The question addressed here is which of 9 crystals of space group C2/m reaches a formation energy of −0.446 eV/atom, allowing a deviation of 0.040 eV/atom. Candidates were calculated singly with PBEsol in the unnamed code. For each candidate, the mean nearest-neighbour distance has already been calculated. These values are collected below.

```json
[
  {"candidate": "RbAuBr3", "mean nearest-neighbour distance (Å)": 2.665},
  {"candidate": "Sc4BN5", "mean nearest-neighbour distance (Å)": 2.065},
  {"candidate": "Ta2ZnCd3N6", "mean nearest-neighbour distance (Å)": 2.103},
  {"candidate": "Ti3Pb2O8", "mean nearest-neighbour distance (Å)": 1.997},
  {"candidate": "ZrTi2Mo2N5", "mean nearest-neighbour distance (Å)": 2.066},
  {"candidate": "Bi4AsIO4", "mean nearest-neighbour distance (Å)": 2.442},
  {"candidate": "Sc3InN4", "mean nearest-neighbour distance (Å)": 2.217},
  {"candidate": "Al2CuRh", "mean nearest-neighbour distance (Å)": 2.558},
  {"candidate": "Sr2MgB2Se6", "mean nearest-neighbour distance (Å)": 2.218}
]
```

In earlier results for crystals of space group C2/m, crystals with a larger mean nearest-neighbour distance have mostly shown a higher formation energy. This observation is used to choose among the candidates. Starting with Sr2MgB2Se6, the result is −0.932 eV/atom. As the result falls short of the target, the search moves to a larger mean nearest-neighbour distance. The next candidate, Bi4AsIO4 (2.442 Å), yields −0.911 eV/atom. To raise the result, a candidate with a larger mean nearest-neighbour distance is needed. Al2CuRh, at 2.558 Å, gives −0.453 eV/atom. This crystal meets the target within the tolerance and is the one sought.